Volume per atom required for a given pressure in Fe (diamond)

At what volume per atom does the pressure of Fe (diamond) come to -4.2 GPa, within 1.0 GPa? Calculations with PBE in VASP answer this. Results are available solely for 12.749, 14.526, 15.067, 15.646 and 16.226 Å³.

Initially, at 15.067 Å³, the value is -6.6 GPa.

It is known that a smaller volume means a higher pressure. As the value obtained so far is too low, 14.526 Å³ is chosen next and yields -1.6 GPa.

The target of -4.2 GPa lies between the results for the adjacent settings 14.526 Å³ and 15.067 Å³, neither of which is within the tolerance. The search therefore ends without a match. The nearest result, -6.6 GPa, belongs to 15.067 Å³, and linear interpolation places the target at about 14.81 Å³.